# Search over pressure for a set volume per atom of PbSe (CsCl type)

The question is which pressure brings the volume per atom of PbSe (CsCl type) to 26.56 Å³, within 0.10 Å³. Calculations with r2SCAN in GPAW answer it. The available settings are 0, 2, 4 and 6 GPa. No others can be run.

Run one is at 6 GPa. It gives 24.27 Å³. So far the result is too low. Since pressure lowers the volume per atom, the next setting is 4 GPa. It gave 24.92 Å³. Fitting a straight line to the last two points puts the target at about −1.0 GPa. The run at 0 GPa, the nearest option, gives 26.58 Å³. The target is met at 0 GPa, with 26.58 Å³. In total, three runs were needed.